Calculations with PBE in the unnamed code determine the pressure at which Lu2Ge2O5 (P-3m1) has a maximum zone-centre phonon frequency without LO shift of 516.1 cm⁻¹, to within 2.0 cm⁻¹. Runs are available only at 0, 3, 6, 9 and 12 GPa.

First run, at 0 GPa: 467.7 cm⁻¹.

The first run used the setting at one end of the range, and its value came out too low. That leaves only the settings on one side, so 3 GPa is tried next. It gives 481.5 cm⁻¹.

Right direction, too short a step. The next run, at 6 GPa, gives 494.0 cm⁻¹.

The last two runs, joined by a straight line, put the target near 11.3 GPa. The run at 12 GPa, the closest setting available, gives 516.4 cm⁻¹.

This is within tolerance. The search ends.